The aim is to find the pressure at which Mg2SiSnN4 (C2) has a volume per atom of 11.421 Å³, to within 0.050 Å³. The runs use MACE-MPA-0+D3(BJ) in MACE. Only a fixed set of settings can be run here: 0, 4, 8, 12 and 16 GPa.

Run one is at 0 GPa and yields 12.253 Å³.

The value so far is too high. Since pressure lowers the volume per atom, the next setting to try is 4 GPa. It gives 11.939 Å³.

The linear estimate from the last two runs is about 10.6 GPa. The closest available setting is 12 GPa, and it gives 11.419 Å³.

Good enough. The search is finished.